For ZrSO (P4/nmm), we searched for the strain along [110] under uniaxial stress at which the minimum direct gap equals 2.20 eV to within 0.01 eV, using PBE0 as implemented in the unnamed plane-wave code. We did not relax the structures again. They had already been relaxed with PBEsol. Only the settings -3, -2, -1 and 0 % are accessible in these calculations.

The search begins at 0 %, with a result of 2.24 eV.
Because the first run was made at an extreme setting and its value came out too high, the search can move in one direction only. With -2 %, the result is 2.17 eV.
Fitting a straight line to the last two points gives an estimate of about -1.1 %. The next run is at the nearest available setting, -1 %, and gives 2.20 eV.
This is within the tolerance, so the search is complete.